Matching a wanted volume per atom within crystals of space group P6_3/mmc that contain tungsten

The question is which of 10 crystals of space group P6_3/mmc that contain tungsten has a volume per atom of 19.6 Å³, within 0.4 Å³. I calculated the volume per atom one candidate at a time with PBE in VASP 6.6.1. The mean atomic mass is already known for every candidate, as listed below.

```
candidate	mean atomic mass (u)
Ni3W2Si	95.31
VWN2	65.70
Hf9NiW4	171.46
Hf3V6W4As	117.96
WN2	70.62
Hf9V3WP	141.00
Hf6V3W4P	142.15
V9W4As	90.63
Zr9Mn3NiW	87.74
Co3W2Si	95.43
```

Earlier results for crystals of space group P6_3/mmc that contain tungsten suggest that the volume per atom is mostly larger when the mean atomic mass is higher. That guided my choice.

First I calculated V9W4As and got 15.5 Å³. The value is too low, so Hf3V6W4As is tried next for its higher mean atomic mass of 117.96 u. It gives 17.3 Å³. A straight line through the last two results puts the target at a mean atomic mass of about 152.88 u. Of the candidates left, Hf6V3W4P comes nearest with 142.15 u, and it gives 18.5 Å³. Linearly, the last two results point to a mean atomic mass of about 164.32 u. The nearest remaining crystal is Hf9NiW4 with 171.46 u. It comes out at 19.8 Å³. This crystal is the one I was searching for.